Target: a mean nearest-neighbour distance of 2.714 Å ± 0.030 Å, sought among 11 crystals that contain tantalum. Each candidate is a separate SevenNet-0 calculation in SevenNet. Each candidate's mean atomic mass, known in advance, is as follows.

| candidate | structure | mean atomic mass (u) |
|---|---|---|
| Sr2TaSbO6 | I4/m | 57.39 |
| Hf2TaNi2Si3 | Cm | 92.45 |
| Ta6PdPt | P4/mmm | 173.40 |
| ZrTa2Nb2MoN6 | P-6 | 68.24 |
| Sr4TaNbAl2O12 | I4/mmm | 43.51 |
| Ta3Cu2 | I4/mmm | 133.99 |
| ZrTaAlC3 | C2/m | 55.86 |
| TaCo3 | R-3m | 89.44 |
| TaNbAg2O6 | C2 | 58.56 |
| Ta2V3Si | P6_3/mmc | 90.47 |
| Li4TaNb2BiO12 | C2 | 39.77 |

Among crystals that contain tantalum, a higher mean atomic mass has mostly gone with a larger mean nearest-neighbour distance in earlier results. The search used this as a guide. Starting with Sr2TaSbO6, the calculated mean nearest-neighbour distance is 2.157 Å. The value is below the target, so Ta3Cu2 is chosen for its higher mean atomic mass of 133.99 u. Its result is 2.711 Å. This crystal is therefore the one sought, and the search ends here.